**Searching crystals of space group R3m for a chosen effective electron mass**

Among 12 crystals of space group R3m, we search for one whose effective electron mass equals 1.19 mₑ to within 0.04 mₑ. Each candidate is calculated in turn with r2SCAN in the unnamed code.

Each candidate's band gap is known from earlier calculations. These values are shown below.

| candidate | band gap (eV) |
|---|---|
| Al5AsP3N | 0.41 |
| RbKNb2O6 | 2.90 |
| MgZn3SiSnO8 | 2.30 |
| Al2GaIn2As5 | 0.63 |
| RbNbO3 | 3.05 |
| AuCSN | 1.37 |
| ZnS | 2.73 |
| B7Sb2As2P3 | 0.37 |
| ZrTiPb2O6 | 3.00 |
| TiZnSeC | 0.54 |
| Zn3Be2Te3Se2 | 1.37 |
| Zn2Cd3Te3S2 | 0.37 |

Earlier results for crystals of space group R3m show that those with a larger band gap mostly have a larger effective electron mass. This trend guides the choice among the candidates. We begin with AuCSN, for which the calculation gives 0.52 mₑ. This is too low, so a crystal with a larger band gap is chosen next: RbNbO3, with a band gap of 3.05 eV. It gives 1.21 mₑ. That crystal meets the target within the tolerance, so the search concludes here, having taken two runs.